**SnTe (rock salt): setting the pressure by isotropic strain**

The task is to find the isotropic strain at which the pressure of SnTe (rock salt) reaches 1.5 GPa, within 0.5 GPa. We answer this with r2SCAN calculations in the unnamed code. The settings we are able to run are -3.07, -2.89, -1.05, +0.17, +1.05, +1.49, +2.01 and +5.85 %, and no others.

At +0.17 %, our first calculation gives −0.2 GPa.

We know that compressing the lattice raises the pressure. With the current value too low, that points towards −3.07 %, and the run there gives 5.0 GPa.

Drawing a straight line through the last two results, the target lies near −0.89 %. The nearest available setting, −1.05 %, gives 1.5 GPa.

The result lies within the tolerance, which completes the search.